## A target Grüneisen parameter among crystals with the fcc structure

Among 8 crystals with the fcc structure, which reaches a Grüneisen parameter of 2.3 to within 0.1? Calculations with VASP 6.6.1 at the PBE level, one crystal at a time, decide it.

Below are the bulk moduli of the candidates, as found in earlier calculations.

```
candidate,bulk modulus (GPa)
Al,78.44
Ca,17.50
Li,14.03
Ir,350.79
Pt,250.33
Zr,90.28
Au,139.99
Cu,139.46
```

Earlier results for crystals with the fcc structure show that those with a higher bulk modulus mostly have a larger Grüneisen parameter, which guides the choice.

First up is Au: 3.4. Since the value is too high, we pick Li with its lower bulk modulus (14.03 GPa) and obtain 0.9. A straight line through the last two results puts the target at a bulk modulus of about 84.57 GPa. Closest among those left is Zr (90.28 GPa), which gives 1.2. Below the target, hence Cu next, whose bulk modulus of 139.46 GPa is higher. Result: 2.1. No untried candidate has a bulk modulus between 139.46 GPa and 139.99 GPa, the range indicated by the results and the search rule. The search therefore ends after four runs without a match, with Cu closest at 2.1.